You wanted to know what biaxial strain in the (010) plane brings the volume per atom of Zn2SeS (Pmn2_1) to 21.2 Å³, give or take 0.1 Å³. I ran PET-OMAD-S calculations in UPET to find out. The calculations can only be run at -0.8, 0, +0.8 and +1.6 %.

To begin with I did a run at 0 % and got 20.7 Å³. Because stretching a crystal usually gives it more volume, a value that is too low tells you which side of the range to search. I therefore went to +0.8 % and got 20.9 Å³.

A straight line through the last two runs reaches the target at about +2.00 %. The nearest available setting is +1.6 %, which gave 21.1 Å³. That falls within the tolerance, so no further runs were needed.